Calculations with PET-OMat-S in UPET 0.3.1 were used to locate the strain along [001] under uniaxial stress at which the uniaxial stress of Ca3Cu2Cl2O4 (I4/mmm) came to 0.3 GPa, within 0.1 GPa. Only the settings -2.4, -1.2, +1.2 and +2.4 % were available for the calculations.

The first run, at -2.4 %, gave -1.1 GPa. The next step followed from the fact that more stretching needs more tensile stress. Given that the value so far was too low, -1.2 % was evaluated and produced -0.4 GPa.

The previous step moved toward the target without reaching it. A run further along, at +1.2 %, yielded 0.3 GPa. This met the target of 0.3 GPa within the tolerance, completing the search after three runs.